The formation energy of 9 crystals that contain silver is calculated one by one with PBEsol in GPAW until one comes within 0.060 eV/atom of −1.027 eV/atom. For every candidate, the mean atomic mass is known in advance. The values are as follows.

```
candidate	structure	mean atomic mass (u)
Co3Ag3Sn2	Pm	92.23
K2AgWCl6	Fm-3m	58.26
Al4NiAg2Ir	Pmm2	71.82
Cr2CuAgO4	C2/m	42.43
AgPdSn8	C222	116.40
Sc4Ag3Rh	Im-3m	75.79
TiCu2Ag	I-4m2	70.71
AlAgGe2O6	R-3	37.61
Cu2AgBi	F-43m	110.99
```

Since earlier results for crystals that contain silver show a higher mean atomic mass mostly going with a higher formation energy, the mean atomic mass is used to guide the choice.

The first result is that of Al4NiAg2Ir: −0.405 eV/atom. The result lies above the target. The next candidate therefore has a lower mean atomic mass: Cr2CuAgO4, at 42.43 u, which gives −1.356 eV/atom. According to a straight line through the last two results, a mean atomic mass of about 52.60 u should meet the target. The closest of the remaining crystals is K2AgWCl6, with 58.26 u, which gives −1.052 eV/atom. The crystal therefore meets the condition, and no further candidates need to be checked.